The task is to find the biaxial strain in the (001) plane at which the band gap of PbSe (rock salt) reaches 0.64 eV, within 0.01 eV. We answer it with HSE06@PBE calculations in GPAW. The calculations use crystal structures that had already been relaxed with another method, PBEsol. Calculations are available only at 0, +0.75, +1.5 and +2.25 %, so the answer has to be chosen from among these settings.

The first run, at 0 %, gives 0.54 eV.

We started at one end of the available settings, and the value there is too low. Only the settings on the opposite side can help, so the next run uses +1.5 % and yields 0.64 eV.

This meets the target of 0.64 eV within the tolerance, which ends the search.